This search determines which of 14 crystals of space group P3m1 reaches a formation energy of -0.6509 eV/atom within 0.1000 eV/atom. The formation energy is obtained with r2SCAN in the unnamed plane-wave code, for one candidate per run. The candidates and their mean nearest-neighbour distance, as obtained in earlier calculations:

\begin{tabular}{lr}
\hline
candidate & mean nearest-neighbour distance (Å) \\
\hline
GaInSb2 & 2.71 \\
Ba2Sr3Ta2Nb2O15 & 2.07 \\
MgZn2Ge3O6 & 1.97 \\
Zn2SeS & 2.37 \\
HfTi3Al2C2 & 2.32 \\
Al2Ga4PN5 & 1.96 \\
Ga2InBP4 & 2.25 \\
KTiTlF6 & 2.10 \\
MgCd7O8 & 2.15 \\
In2SbN & 2.41 \\
ZrHfCN & 2.30 \\
HfNbN & 2.22 \\
Zn3Te2S & 2.49 \\
YGa2N3 & 1.99 \\
\hline
\end{tabular}

Earlier results for crystals of space group P3m1 show that those with a larger mean nearest-neighbour distance mostly have a higher formation energy. This guides the choice of candidates.

Candidate 1: Ba2Sr3Ta2Nb2O15. Calculated formation energy: -3.2636 eV/atom. Since the value falls short of the target, the search moves to a larger mean nearest-neighbour distance. Zn3Te2S, at 2.49 Å, gives -0.6388 eV/atom. This crystal is the one sought, and the search ends.